For LaHO2 (P2_1/m), the biaxial strain in the (001) plane is varied until the minimum direct gap equals 4.177 eV within 0.006 eV. Each run is a PBEsol calculation in VASP. The set of permitted settings is -4.5, -3, -1.5 and 0 %. Runs outside this set are not possible.

Run 1 at -1.5 %: 4.124 eV. With the value too low and no direction yet known, the next setting is 0 %. Result: 4.068 eV. By a linear estimate, the target lies at about -2.9 %. Running at the nearest available setting, -3 %, gives 4.163 eV. The step was too small. Going further, to -4.5 %, gives 4.178 eV. This satisfies the tolerance, so no further runs are needed. Total: four runs.